Adjusting strain along [111] under uniaxial stress to obtain a given mean nearest-neighbour distance for Si3SnC4 (P-43m)

At which strain along [111] under uniaxial stress does the mean nearest-neighbour distance of Si3SnC4 (P-43m) reach 1.9128 Å, within 0.0010 Å? Calculations with LDA in VASP are used to answer this. Calculations are available at -1.6, -0.8, 0, +0.8 and +1.6 % and at no other settings.

The first run, at +0.8 %, gives 1.9309 Å. With the current result too high, the next step follows from the fact that stretching a crystal usually moves its atoms apart. That step is 0 %, and its value is 1.9295 Å. Since the value moved towards the target without getting there, −0.8 %, further in the same direction, is tried next and gives 1.9206 Å. A straight line through the last two runs reaches the target at about −1.50 %. The nearest available setting is −1.6 %, which gives 1.9122 Å. The target of 1.9128 Å is thereby met within the tolerance, after four runs in all.